## Finding the strain along [100] under uniaxial stress that gives Sr2HfTiO6 (P4/mmm) a wanted volume per atom

We want the volume per atom of Sr2HfTiO6 (P4/mmm) to be 13.36 Å³, within 0.01 Å³, and vary the strain along [100] under uniaxial stress to get there. The calculations use SevenNet-0 in SevenNet 0.13.0. Possible runs are restricted to the settings -2, -1, 0, +1 and +2 %.

We start at 0 % and obtain 13.24 Å³. The value so far is too low. Since stretching a crystal usually gives it more volume, the next setting should lie on the side that corrects this, so the next run uses +1 %. It gives 13.30 Å³. From the last two results, a straight line meets the target at roughly +2.0 %. The run at +2 %, the closest available, gives 13.37 Å³. This is within the tolerance, so the search stops here.